Target: a minimum direct gap of 1.334 eV within 0.100 eV. Candidates: 8 crystals that contain silicon. Calculations: revPBE, SIESTA 5.4.2, one at a time. The crystal structures were relaxed beforehand with r2SCAN. Known in advance, the mean atomic mass of every candidate:

| candidate | structure | mean atomic mass (u) |
|---|---|---|
| Si9Ge | I-4 | 33 |
| Si9Sn | I-4 | 37 |
| Mg4HfSiO8 | C2/m | 31 |
| Si5Ge7P16 | P1 | 41 |
| Na2ZnSiO4 | Pc | 25 |
| Si7SnC8 | R3m | 26 |
| Si9C | I-4 | 26 |
| Si5Ge7N16 | P1 | 31 |

Among crystals that contain silicon, a higher mean atomic mass has mostly gone with a smaller minimum direct gap in earlier results. The choice of candidate follows this trend.

1. The first candidate is Si5Ge7P16. Its minimum direct gap: 0.394 eV.
2. Too low, so a crystal with a lower mean atomic mass is next: Si9Ge, with mean atomic mass 33 u. It gives 1.330 eV.

The result matches the target 1.334 eV, so this is the crystal looked for. The search stops after two runs.